For Si3GeSnC3 (P3m1), the aim is to find the pressure at which the lattice parameter c comes to 11.920 Å within 0.009 Å. Calculations with SevenNet-l3i5, carried out in SevenNet 0.13.0, settle the matter. It should be kept in mind that the available settings are restricted to 0, 3, 6, 9 and 12 GPa, and no calculation can be performed between or beyond them.

At 3 GPa, the starting point, the result is 11.862 Å.

It is known that pressure usually shortens the lattice parameters. With the current value too low, this fixes the side on which the search must continue, and the run with 0 GPa returned 11.922 Å.

The value is within the tolerance, so the search stops at this point.